### A search for maximum atomic spin moment among crystals that contain silver

Here we search 16 crystals that contain silver for a maximum atomic spin moment of 1.3 μB, to within 0.1 μB. Each candidate is calculated in turn with LDA, using VASP.

From previous calculations, the mean nearest-neighbour distance of every candidate is known. The table lists them.

\begin{tabular}{lrr}
\hline
candidate & structure & mean nearest-neighbour distance (Å) \\
\hline
Fe3Ag & Cu3Au type & 2.569 \\
MnAg & CsCl type & 2.687 \\
MnCoAgSn & F-43m & 2.661 \\
CoCuAgIr & P3m1 & 2.566 \\
MnGaAgPt & F-43m & 2.653 \\
MnAgPtGe & F-43m & 2.682 \\
CoAg & NiAs type & 2.644 \\
Zn2Co4AgAu & P2\_1/m & 2.492 \\
Zn2Co4AgAu & P2/m & 2.492 \\
CoAg & WC type & 2.641 \\
Co5AgSn2 & Pm & 2.507 \\
NaCuAgF4 & Pc & 1.995 \\
CoCuAgSn & F-43m & 2.642 \\
Co2Cu11Ag3 & P3m1 & 2.497 \\
GaFeAg2Te4 & I-4 & 2.546 \\
NiAg & NiAs type & 2.636 \\
\hline
\end{tabular}

Earlier results for crystals that contain silver show that those with a larger mean nearest-neighbour distance mostly have a larger maximum atomic spin moment, which helps guide the choice. Candidate one is MnAgPtGe, and it gives 3.5 μB. That is too high, so a crystal with a smaller mean nearest-neighbour distance is next: Zn2Co4AgAu (P2_1/m), whose mean nearest-neighbour distance is 2.492 Å. It gives 1.4 μB. That matches 1.3 μB closely enough, so this crystal is the one.